This brief seeks the pressure that brings the mean nearest-neighbour distance of MgZn3O4 (Pm) to 1.939 Å within 0.001 Å, using rigid-ion Morse in LAMMPS 22 Jul 2025. Runs can be performed only at 0, 2, 4 and 6 GPa.

First run: 1.964 Å at 0 GPa. With the result too high and given that pressure usually brings the atoms closer together, the search moves to 2 GPa: 1.955 Å. By a linear estimate the target lies at about 5.6 GPa. The nearest setting is 6 GPa, and it returns 1.939 Å. This is within the tolerance, so the search ends.